We require a crystal, from 11 crystals that contain nitrogen, whose Debye temperature is 649 K (tolerance 10 K). Each candidate is calculated in turn with UPET 0.3.1 at the PET-MAD-S 1.6 level.

The candidates and their known mean atomic masses are listed below.

```json
[
  {"candidate": "YScAlN3 (C2/c)", "mean atomic mass (u)": 33.8},
  {"candidate": "TiPN3 (Amm2)", "mean atomic mass (u)": 24.2},
  {"candidate": "HfVSiN (R3m)", "mean atomic mass (u)": 67.9},
  {"candidate": "YSc4InN6 (C2/m)", "mean atomic mass (u)": 39.0},
  {"candidate": "Hf2TiNbN4 (Imma)", "mean atomic mass (u)": 69.2},
  {"candidate": "AgPN2 (I-42d)", "mean atomic mass (u)": 41.7},
  {"candidate": "V2WCN2 (P3m1)", "mean atomic mass (u)": 54.3},
  {"candidate": "Ta4WMoC2N4 (Cm)", "mean atomic mass (u)": 90.3},
  {"candidate": "TiWCN (Cm)", "mean atomic mass (u)": 64.4},
  {"candidate": "Al2Ga4In2As5N3 (Pm)", "mean atomic mass (u)": 61.2},
  {"candidate": "Hf3Mo3CN5 (P2/m)", "mean atomic mass (u)": 75.4}
]
```

Among crystals that contain nitrogen, a higher mean atomic mass has generally gone with a lower Debye temperature in earlier results, and the search is steered accordingly.

1. Starting with YScAlN3, the Debye temperature comes out at 750 K.
2. The value exceeds the target. We therefore moved to AgPN2, whose mean atomic mass is higher at 41.7 u, and obtained 529 K.
3. From the last two results, a linear estimate puts the target at a mean atomic mass of roughly 37.4 u. Among those left, YSc4InN6 is nearest with 39.0 u. It yielded 706 K.

Search closed after three runs. On the results to date and the rule used to guide the search, the required crystal should have a mean atomic mass between 39.0 u and 41.7 u. None of the candidates not yet tried falls within that range. The nearest result was that of YSc4InN6, at 706 K.